### Setting the volume per atom of Cr3Se4 (C2/m) by strain along [010] under uniaxial stress

At what strain along [010] under uniaxial stress does the volume per atom of Cr3Se4 (C2/m) reach 19.833 Å³, within 0.020 Å³? We answer this with PBE calculations in VASP. We can carry out calculations at -2, -1, 0, +1 and +2 %, and at no other settings.

At 0 % the result is 20.001 Å³. Stretching a crystal usually gives it more volume, as is well established. With the value too high, the search moves to -1 % and obtains 19.913 Å³. A straight line through the last two runs reaches the target at about -1.9 %. The nearest available setting is -2 %, which gives 19.822 Å³. This is close enough to 19.833 Å³, and the search ends after three runs.

Every run mentioned above appears in the table that follows, listed in order of calculation.

\begin{tabular}{lr}
\hline
strain (\%) & volume per atom (Å³) \\
\hline
0 & 20.001 \\
-1 & 19.913 \\
-2 & 19.822 \\
\hline
\end{tabular}